Among 12 crystals that contain tellurium, we search for one with a band gap of 0.557 eV within 0.070 eV, calculating each candidate separately with PBE in ABINIT 10.8.3. Structural relaxation was not part of these runs: it had been done before with LDA.

The mean atomic mass of each candidate is already known and listed below.

| candidate | mean atomic mass (u) |
|---|---|
| GaAgTe2 (I-42d) | 108.2 |
| Cs2TeCl6 (Fm-3m) | 67.3 |
| Zn6TeSe3S2 (P3m1) | 68.4 |
| Hg6TeSe3S2 (P3m1) | 136.0 |
| SnPbTeSe (P3m1) | 133.1 |
| Zn2TeSe (P3m1) | 84.3 |
| Mg6TeSe3S2 (P3m1) | 47.9 |
| Cd2TeS (P-4m2) | 96.1 |
| CsSc3Au2Te6 (C2/m) | 118.9 |
| GaInAg2Te4 (I-4) | 113.8 |
| Cd2TeSe (P3m1) | 107.8 |
| HgPbTeSe (P3m1) | 153.6 |

Among crystals that contain tellurium, earlier results show that the band gap is mostly smaller where the mean atomic mass is higher. This rule guides the search. The first candidate is SnPbTeSe, whose band gap comes out as 0.292 eV. Too low, then. Next is GaInAg2Te4, whose mean atomic mass of 113.8 u is lower, and it yields 0.365 eV. Next, a linear estimate gives a mean atomic mass of about 63.0 u, and Cs2TeCl6, with 67.3 u, is the closest candidate left. It gives 2.439 eV. From a linear estimate, the target corresponds to a mean atomic mass near 109.5 u. The closest remaining crystal is GaAgTe2, at 108.2 u, and its result is 0.459 eV. A straight line through the last two results puts the target at a mean atomic mass of about 106.2 u. Of the remaining candidates, Cd2TeSe (107.8 u) comes nearest and gives 0.352 eV. The value for Cd2TeSe went the wrong way, which shows that mean atomic mass alone does not decide the outcome. We go on. As the value falls short of the target, the next candidate should have a lower mean atomic mass. This is Cd2TeS, at 96.1 u, which gives 0.597 eV. Since this crystal meets the target, the search is complete after six runs.